## Target volume per atom of KAg3Se2 (C2/m) and the biaxial strain in the (010) plane that yields it

Calculations with PET-OMAD-S in UPET 0.3.1 determine at which biaxial strain in the (010) plane the volume per atom of KAg3Se2 (C2/m) comes to 22.59 Å³ within 0.07 Å³. The available settings are limited to -1.5, 0, +1.5 and +3 %.

Our starting point is +1.5 %, with a result of 23.51 Å³. We know that stretching a crystal usually gives it more volume. As the present value is too high, the search continues with 0 % and obtains 23.06 Å³.

The last two runs define a straight line that meets the target at about -1.6 %. We therefore calculate at -1.5 %, the nearest option, which gives 22.62 Å³. The result meets the target of 22.59 Å³ within the tolerance, so the search stops after three runs.